The aim is a lattice parameter a of 4.6043 Å for ZnSnO2 (Pm), within 0.0200 Å, by changing the pressure. Each setting was calculated with r2SCAN, using GPAW 26.7.0. One thing to be aware of is that the setting cannot be varied freely. Runs are possible at 0, 4, 8 and 16 GPa and at no other values.

I started at 0 GPa, which gives 4.8232 Å. The current result is too high, and pressure usually shortens the lattice parameters. Putting those two together, the next setting to try was 4 GPa. It gave 4.6840 Å.

Drawing a straight line through the last two results puts the target at roughly 6.3 GPa. The closest setting I could use is 8 GPa, and it gives 4.6093 Å. This is close enough to the target of 4.6043 Å, and the search ends after three runs.